The aim is to find the share of Sb replaced by Bi at which the lattice parameter c of Sb2S3 (C2/m) reaches 8.914 Å, within 0.010 Å, using rev-vdW-DF2 calculations in VASP. The available settings are 0, 25, 50, 75 and 100 %, and runs at settings in between are not possible.

The search begins at 50 %, which gives 9.004 Å.

That is too high, and one run does not show which way to go, so a second run follows at 100 %. It gives 8.912 Å. Here the result falls within the tolerance around the target 8.914 Å, and the search ends.